Pressure as a control on the mean nearest-neighbour distance of NiPb2N2 (I4/mmm)

The aim is to find the pressure at which NiPb2N2 (I4/mmm) attains a mean nearest-neighbour distance of 2.0439 Å, to within 0.0010 Å. Calculations with rev-vdW-DF2 in VASP 6.6.1 provide the answer. Runs are available at 0, 4, 8 and 12 GPa and at no other settings.

A first run at 0 GPa returns 2.0216 Å.

Because the opening run already sits at the end of the range and falls short of the target, the search can only continue in one direction. The next run uses 4 GPa and yields 2.0235 Å.

The last step helps but does not reach the target. Moving on to 8 GPa yields 2.0293 Å.

The direction is right, but the step falls short. At 12 GPa, further along, we obtain 2.0433 Å.

With this result inside the tolerance, the search concludes.